### Density of crystals of space group P6/mmm: locating a target value

Task: find, among 12 crystals of space group P6/mmm, a crystal whose density is 5.82 g/cm³ (tolerance 0.20 g/cm³). Method: PBE, program: VASP 6.6.1, one candidate per run. Known in advance for every candidate: the mean atomic mass.

| candidate | mean atomic mass (u) |
|---|---|
| Cs2Ta | 149 |
| ZnC4 | 23 |
| BSb2As3 | 80 |
| MoSn | 107 |
| ZnAlC2N2 | 24 |
| LaLu2N3 | 88 |
| Ti2AlN3 | 27 |
| Ga5B | 60 |
| AuPbCl3 | 102 |
| In5Mo2Te | 112 |
| ZrTi2Si2 | 49 |
| KTaO3 | 54 |

In earlier results for crystals of space group P6/mmm, the mean atomic mass and the density mostly rise together: a higher mean atomic mass, a higher density. This trend guides the search among the candidates.

First candidate: In5Mo2Te, with 3.88 g/cm³.

Since the value is below the target, we move to a higher mean atomic mass and take Cs2Ta, whose mean atomic mass is 149 u. The result is 5.92 g/cm³.

The tolerance is met, and the search ends with this crystal.